**Screening crystals of two elements by density**

Our aim is a crystal with a density of 7.3 g/cm³, within 0.5 g/cm³, among 12 crystals of two elements. We calculate candidates one after the other with EAM in LAMMPS 22 Jul 2025. The table below lists the mean atomic mass of each candidate, which is already known.

| candidate | structure | mean atomic mass (u) |
|---|---|---|
| ZrNi3 | P6_3/mmc | 67 |
| TiMo3 | Pm-3n | 84 |
| Ti2W3 | Fmmm | 129 |
| Co3Ag | Pmmn | 71 |
| Au3Pt2 | R-3m | 196 |
| AgAu4 | C2/m | 179 |
| CuPt2 | I4/mmm | 151 |
| Au3Pt | P-6m2 | 196 |
| Ta2Mo3 | I4/mmm | 130 |
| FePt3 | R-3m | 160 |
| Ti3Al | P6_3/mmc | 43 |
| TiMo5 | P4/mmm | 88 |

The search relies on earlier results for crystals of two elements, in which a higher mean atomic mass mostly comes with a higher density.

Our first calculation, for Co3Ag, yields a density of 9.2 g/cm³. Too high. We therefore turn to Ti3Al, whose mean atomic mass is lower at 43 u, and obtain 4.1 g/cm³. A linear estimate from the last two results suggests a mean atomic mass of roughly 61 u. The closest remaining candidate is ZrNi3, with 67 u, whose calculation yielded 8.7 g/cm³. After three runs, the search stops here. The results point to a mean atomic mass between 43 u and 67 u for the wanted crystal, yet no untried candidate lies in that interval. The nearest value comes from ZrNi3, with 8.7 g/cm³.